## Finding the right share of Se replaced by S for a target mean nearest-neighbour distance of ZrSe2 (single layer)

We want to find the share of Se replaced by S at which ZrSe2 (single layer) has a mean nearest-neighbour distance of 2.6769 Å, to within 0.0060 Å. The calculations use PBEsol in VASP 6.6.1. In this set of calculations, runs are possible at 0, 33.3, 66.7, 83.3 and 100 % and nowhere in between.

Starting at 66.7 %, we obtain 2.5751 Å.
This lies below the target. To see which way the value moves, we run at 100 % as well and get 2.5496 Å.
That step went the wrong way, so we try 33.3 %, on the other side. It gives 2.6027 Å.
The direction was right, but we are not there yet. At 0 %, further on, we get 2.6761 Å.
This lands close enough to 2.6769 Å, and we stop.

The following table gathers the runs discussed above and keeps the order in which they were run.

| share replaced (%) | mean nearest-neighbour distance (Å) |
|---|---|
| 66.7 | 2.5751 |
| 100 | 2.5496 |
| 33.3 | 2.6027 |
| 0 | 2.6761 |